# BeCdHgTe3 (P3m1): finding the strain along [1-100] under uniaxial stress that gives the wanted uniaxial stress

This page records a search for the strain along [1-100] under uniaxial stress that brings the uniaxial stress of BeCdHgTe3 (P3m1) to 0.57 GPa (tolerance 0.06 GPa), using MACE-MPA-0 in MACE. I have -1.5, -0.75, +0.75 and +1.5 % to choose from when setting up runs, and nothing in between.

Starting at −0.75 %, I get −0.29 GPa. The result so far is too low. Since more stretching needs more tensile stress, I moved to +1.5 %, which gives 0.55 GPa. This meets the target of 0.57 GPa within the tolerance, and I stopped after two runs.